Here we search 8 crystals of three elements for a bulk modulus of 177 GPa, allowing 6 GPa either way. Every calculation is an rSCAN run in VASP, made for one candidate before moving on. Earlier calculations have provided the formation energy for every candidate. These are collected in the following table.

```
candidate         structure  formation energy (eV/atom)
YScN2                P4/mmm                      −2.037
Si4GeSn               I-4m2                       0.105
Sn3TeSe2              P-3m1                      −0.360
Ge4Se3S               Pm-3m                      −0.137
Al4SbAs3              P-43m                      −0.519
HfNF           half-Heusler                      −2.732
Pb2TeS               P4/mmm                      −0.501
HfPbO3     cubic perovskite                      −2.838
```

We are guided by earlier results for crystals of three elements: within this group, a higher formation energy mostly goes with a lower bulk modulus.

Take Ge4Se3S first. Its calculated bulk modulus is 64 GPa. The target has not been reached, and so the next choice is HfNF, with a lower formation energy (−2.732 eV/atom). This gives 238 GPa. From a linear estimate, a formation energy of about −1.822 eV/atom should hit the target. Of the remaining crystals, YScN2 is closest at −2.037 eV/atom, and its result is 189 GPa. The result is above the target. The next candidate should have a higher formation energy, and Al4SbAs3, at −0.519 eV/atom, gives 70 GPa. Taking the results so far together with the rule that has guided the search, the crystal we are looking for should have a formation energy between −2.037 eV/atom and −0.519 eV/atom. None of the candidates not yet tried falls within that range, so the search ends here. The closest result was that of YScN2, at 189 GPa.